Adjusting the biaxial strain in the (0001) plane to set the volume per atom of SnS2 (CdI2 type)

For SnS2 (CdI2 type), the question is which biaxial strain in the (0001) plane brings the volume per atom to 23.483 Å³, within 0.060 Å³. Runs with r2SCAN+D3(BJ) in VASP settle it. For this question the available settings are -2, -1, 0, +1 and +2 %, and the answer must be drawn from among them.

A first calculation at 0 % yields 22.926 Å³. The value so far is too low. Since stretching a crystal usually gives it more volume, the next setting lies on the side that corrects this, and it is +1 %. It gives 23.197 Å³.

Drawing a straight line through the last two results, we expect the target at about +2.1 %. The closest setting we can use is +2 %. It gives 23.460 Å³. At +2 % we obtain 23.460 Å³, which meets the target of 23.483 Å³. The search took three runs.